Determination of the biaxial strain in the (0001) plane that yields a prescribed Fermi velocity in PdSb (NiAs type)

For PdSb (NiAs type), the biaxial strain in the (0001) plane giving a Fermi velocity of 7.655 ×10⁵ m/s within 0.060 ×10⁵ m/s is searched for, using PBEsol as implemented in the unnamed code. The settings considered here are restricted to 0, +1, +2 and +3 %.

Starting at 0 %, the calculation gives 8.196 ×10⁵ m/s. Since the result at the outermost setting already exceeded the target, only settings on one side were left. The calculation was then repeated with +1 %, which gave 7.794 ×10⁵ m/s. Since the target was approached but not reached, the setting is moved further, to +3 %, resulting in 7.370 ×10⁵ m/s. From a straight line through the two most recent results, the target is expected at about +1.7 %. The run is made at +2 %, the nearest available setting, and gives 7.483 ×10⁵ m/s. Between the neighbouring settings +1 % and +2 %, the computed values pass the target of 7.655 ×10⁵ m/s, but neither is within the tolerance. The smallest deviation is found for +1 %, at 7.794 ×10⁵ m/s. Interpolating linearly between the two gives an estimate of about +1.4 % for the target.